Finding the pressure that gives Ba3Ti2PbO9 (Amm2) its wanted band gap

At which pressure does the band gap of Ba3Ti2PbO9 (Amm2) reach 2.1 eV, within 0.1 eV? Calculations with PBE in CP2K answer this. Only the settings 0, 4, 8 and 16 GPa are available for a run, and the search stays within them.

At 0 GPa, the first calculation yields 1.3 eV.

The search starts at the end of the available range, but the value there is too low. As a result, every remaining candidate lies on one side, and 8 GPa comes next. It yields 1.7 eV.

A linear estimate gives about 16.0 GPa. Since 16 GPa is the nearest available setting, we run it and get 2.1 eV.

The result falls within the tolerance, which completes the search.